Search among crystals of three elements for a set band gap

There are 10 crystals of three elements. We need one with a band gap of 0.753 eV within 0.100 eV. Each candidate is run separately with revPBE in GPAW. All geometries come from a prior relaxation with PBE.

Known mean atomic mass for all candidates:

```
candidate	structure	mean atomic mass (u)
HfSi2O6	C2	37
InAg7O4	C2/m	78
Ga2PN	P3m1	46
HgPtPb4	I422	204
MgTiO3	C2/m	24
HgPtSe2	C2/m	138
Na2AgSb	Cmcm	69
GaInAs2	R3m	84
GaInO3	Cm	47
Zr2TiAl	R-3m	64
```

Earlier results for crystals of three elements show that a higher mean atomic mass mostly goes with a smaller band gap. This guides the choice. Run 1 is GaInAs2. The band gap comes out at 0.000 eV. Too low, so we look for a lower mean atomic mass. Na2AgSb has 69 u. It gives 0.688 eV. That matches the target of 0.753 eV. This is the crystal sought.